## Searching crystals that contain molybdenum for a given mean nearest-neighbour distance

Among 10 crystals that contain molybdenum, I looked for one with a mean nearest-neighbour distance of 2.735 Å, give or take 0.020 Å. Each candidate was calculated separately with PET-MAD-S 1.6 in UPET.

Known mean atomic mass for all candidates:

| candidate | mean atomic mass (u) |
|---|---|
| Nb2WMo (Pmm2) | 116.4 |
| Nb2W2Mo (C2/m) | 129.9 |
| NbMoAs4 (Cm) | 81.4 |
| WMo (P4/nmm) | 139.9 |
| RuMo (R-3m) | 98.5 |
| TaMo2N3 (P6_3/mmc) | 69.1 |
| Ta2HgMo (Heusler) | 164.6 |
| ZrMoC (P31m) | 66.4 |
| Zr2MoN (P6_3/mmc) | 73.1 |
| CrMoO6 (P4/mmm) | 30.5 |

The earlier results for crystals that contain molybdenum point to a trend: a higher mean atomic mass mostly goes along with a larger mean nearest-neighbour distance. That's what guides the choice here. First up: Zr2MoN, with a mean nearest-neighbour distance of 2.447 Å. Since the result is below the target, I picked a crystal with a higher mean atomic mass, Nb2WMo with 116.4 u, and got 2.769 Å. Going by a straight line through the last two results, the target sits at roughly 111.8 u in mean atomic mass. Next is RuMo (98.5 u), the closest match left, at 2.733 Å. This one meets the target of 2.735 Å, so the search ends here after three runs.